Among crystals that contain bismuth, a crystal with the wanted minimum direct gap

Among 11 crystals that contain bismuth, we look for one whose minimum direct gap comes to 3.4 eV, with a tolerance of 0.1 eV. We compute the minimum direct gap candidate by candidate, using r2SCAN in VASP 6.6.1. We first relax all structures with PBE+D3(BJ) and then carry out the calculations on them. The following table gives the mean atomic mass for each candidate, which is known before the search.

| candidate | mean atomic mass (u) |
|---|---|
| Bi2TeSeS (R3m) | 131.3 |
| AlBiO3 (R3c) | 56.8 |
| BiSbTe3 (R3m) | 142.7 |
| AlBiO3 (cubic perovskite) | 56.8 |
| AlBiO3 (R3m) | 56.8 |
| BiSb3Te4Se2 (Pm) | 124.3 |
| In2Bi2Te3Se3 (Cm) | 126.7 |
| BiI3 (P-31m) | 147.4 |
| AlBiO3 (P4mm) | 56.8 |
| BiTeCl (P6_3mc) | 124.0 |
| BiSb3Te6 (R3m) | 134.0 |

The choice follows a trend from earlier results. In crystals that contain bismuth, the minimum direct gap is mostly smaller when the mean atomic mass is higher.

The first candidate is BiSb3Te6, and its minimum direct gap is 0.1 eV. This is below the target, so we pick a crystal with a lower mean atomic mass next: AlBiO3 (R3c), with a mean atomic mass of 56.8 u. It gives 3.4 eV. That is close enough to 3.4 eV, and the search ends with this crystal.